Strain along [001] under uniaxial stress required for a target uniaxial stress in ScInN2 (P4/mmm)

The question considered is which strain along [001] under uniaxial stress brings the uniaxial stress of ScInN2 (P4/mmm) to −2.756 GPa, with a tolerance of 0.400 GPa. It is answered by PBEsol calculations in Quantum ESPRESSO 7.5. The search is restricted to the computed settings, namely -1.5, -0.75, +0.75 and +1.5 %.

The run at −1.5 %, the first of the series, gives −3.869 GPa. As more stretching needs more tensile stress, and the value obtained so far was too low, the search continued with +0.75 %. The result was 1.725 GPa. On a straight line through the last two results, the target lies at approximately −1.05 %. At −0.75 %, the closest available setting, the value is −1.867 GPa. The closest result, −1.867 GPa, was obtained with −0.75 %, but it is not within the tolerance. Neither is the result of the neighbouring setting. The two settings, −1.5 % and −0.75 %, give values on either side of −2.756 GPa, and a linear estimate places the target at approximately −1.08 %.